The question here is at which strain along [001] under uniaxial stress the uniaxial stress of MgO (rock salt) reaches 2.05 GPa, within 0.50 GPa. Calculations with optPBE-vdW in VASP 6.6.1 answer it. Keep in mind that we can only run the calculations at -2, -1, +1 and +2 %, so the answer has to be one of those settings.

The first run, at -2 %, gives -5.46 GPa.

The current result is too low, and more stretching needs more tensile stress. Putting those two together, the next setting to try was +1 %. It gave 2.29 GPa.

That is close enough to 2.05 GPa, so no further runs were needed.